Among 8 crystals with the spinel structure, one is sought whose band gap equals 5.23 eV to within 0.20 eV. Candidates are calculated in turn with PBEsol, using the unnamed code.

As a guide, the table below gives the mean atomic mass, which is known for every candidate:

\begin{tabular}{lr}
\hline
candidate & mean atomic mass (u) \\
\hline
Na2MoO4 & 29 \\
CdAl2O4 & 33 \\
Cr2CuTe4 & 97 \\
MgAl2O4 & 20 \\
In2CdO4 & 58 \\
Zn2SnO4 & 45 \\
ZnAl2O4 & 26 \\
Ni2SiO4 & 30 \\
\hline
\end{tabular}

The selection is guided by a trend found earlier for crystals with the spinel structure: those with a higher mean atomic mass tend to have a smaller band gap.

The first candidate is Zn2SnO4, for which the band gap comes out as 0.44 eV. Being too low, this result points to a crystal with a lower mean atomic mass. The choice falls on MgAl2O4 (20 u), which yields 5.21 eV. This value agrees with the target of 5.23 eV within the tolerance, so this crystal is the one sought.